Adjusting the pressure to reach a set lattice parameter c in PbBi2Te4 (I-4m2)

We sought the pressure at which the lattice parameter c of PbBi2Te4 (I-4m2) reaches 12.27 Å to within 0.03 Å, using MACE-MPA-0 calculations in MACE 0.3.16. Runs are available at 0, 1.5, 3 and 6 GPa and at no other settings.

The search started at 0 GPa, where the value obtained was 12.63 Å. It is known that pressure usually shortens the lattice parameters. With the current value too high, the search moved to 1.5 GPa, where the result was 12.43 Å.

The last two results, joined by a straight line, point to about 2.7 GPa. A calculation at the nearest available setting, 3 GPa, gave 12.27 Å. The target is satisfied at 3 GPa, where the value is 12.27 Å. This required three runs.